Selecting one of the crystals that contain indium by its formation energy

The target is a formation energy of -2.25 eV/atom with a tolerance of 0.09 eV/atom, among 13 crystals that contain indium. Calculations use optB88-vdW in SIESTA, one candidate at a time.

The table lists the known mean atomic mass of every candidate.

<table>
<tr><th>candidate</th><th>mean atomic mass (u)</th></tr>
<tr><td>La6GaIn8Ge (I4/m)</td><td>118</td></tr>
<tr><td>In4Au3Sn (P4mm)</td><td>146</td></tr>
<tr><td>Sc2InN3 (P-3m1)</td><td>41</td></tr>
<tr><td>InSb (Cmcm)</td><td>118</td></tr>
<tr><td>AlIn5Sb2As4 (Pmm2)</td><td>95</td></tr>
<tr><td>In2NiSnO6 (P-6m2)</td><td>50</td></tr>
<tr><td>AlGaIn2O6 (Cm)</td><td>42</td></tr>
<tr><td>CaMgInAgSe4 (I-4)</td><td>75</td></tr>
<tr><td>AlIn5Sb6 (P3m1)</td><td>111</td></tr>
<tr><td>InAgO (Pma2)</td><td>80</td></tr>
<tr><td>AlInO3 (R32)</td><td>38</td></tr>
<tr><td>NaMn2InSe4 (I-42m)</td><td>70</td></tr>
<tr><td>Zn2InPN4 (I-4)</td><td>42</td></tr>
</table>

Earlier results for crystals that contain indium show that those with a higher mean atomic mass mostly have a higher formation energy. This guides the choice.

La6GaIn8Ge is calculated first and gives -0.59 eV/atom. The result lies above the target. A crystal with a lower mean atomic mass comes next, AlGaIn2O6 (42 u), and gives -2.19 eV/atom. That matches the target of -2.25 eV/atom, and the search among the crystals stops here.